We sought the biaxial strain in the (010) plane at which the minimum direct gap of AlInCu2O4 (C2/m) reaches 1.04 eV, within 0.01 eV, using PBEsol calculations in Quantum ESPRESSO 7.5. Runs are available at -1, -0.5, 0, +0.5 and +1 % and at no other settings.

A calculation at 0 % gives a value of 1.13 eV. As the result lies above the target and one point alone does not show which way to proceed, we tried +0.5 % next, obtaining 1.09 eV. The last two values, joined by a straight line, point to about +1.13 %. Since +1 % is the closest available setting, it was used next and gives 1.04 eV. This lies within the tolerance, and the search ends here.